### The mean nearest-neighbour distance of ZrTiO4 (P2/c) as a function of the thickness of a film with (001) faces

At which thickness of a film with (001) faces does the mean nearest-neighbour distance of ZrTiO4 (P2/c) reach 1.929 Å, within 0.002 Å? We answer this with a series of r2SCAN calculations in the unnamed plane-wave code. Only the settings 5.1, 7.6, 10.2 and 12.7 Å were available for the calculations, and any answer must be drawn from them.

At 12.7 Å, the initial run gives 1.934 Å.
With the first run at a limit of the range and its value too high, the search could move in one direction only. It turned next to 10.2 Å, and the result was 1.930 Å.
The value is therefore acceptable, and the search concludes after two runs in total.